**Which of the crystals of space group P-43m that contain phosphorus meets a target estimated Vickers hardness?**

Which of 9 crystals of space group P-43m that contain phosphorus has an estimated Vickers hardness of 5.2 GPa, within 0.1 GPa? To answer this, the estimated Vickers hardness is calculated candidate by candidate at the SevenNet-0 level using SevenNet.

The mean nearest-neighbour distance of each candidate, known from earlier calculations, is listed below.

```
candidate,mean nearest-neighbour distance (Å)
AlIn3P4,2.4710
GaIn3P4,2.4780
Al3InP4,2.4146
GaB3P4,2.0370
Ga4As3P,2.4365
Ga4PN3,2.0621
Ga4Sb3P,2.5348
Ga3BP4,2.1609
Al4AsP3,2.3964
```

Previous results for crystals of space group P-43m that contain phosphorus reveal an inverse correlation: those with a larger mean nearest-neighbour distance mostly exhibit a lower estimated Vickers hardness. This informs the order of evaluation.

For the first candidate, Ga4As3P, the calculated estimated Vickers hardness is 4.4 GPa. Since the result lies below the target, the next candidate should have a smaller mean nearest-neighbour distance. The choice is Al4AsP3 (2.3964 Å), giving 5.1 GPa. This crystal therefore meets the criterion of 5.2 GPa, and the search concludes after two runs.